Biaxial strain in the (001) plane as a control parameter for the density of Na2Mg2CS (P4mm)

The aim was to identify the biaxial strain in the (001) plane at which Na2Mg2CS (P4mm) has a density of 2.06 g/cm³, within 0.01 g/cm³. To this end, PBEsol calculations were carried out with SIESTA. Only the settings -1.5, -0.75, 0, +0.75 and +1.5 % could be sampled in the calculations.

The search was started at 0 %, where 2.10 g/cm³ was found. The value obtained so far was too high. Since stretching a crystal usually lowers its density, the search moved to +1.5 %, which gave 2.06 g/cm³. This is within the tolerance, and the search was therefore ended.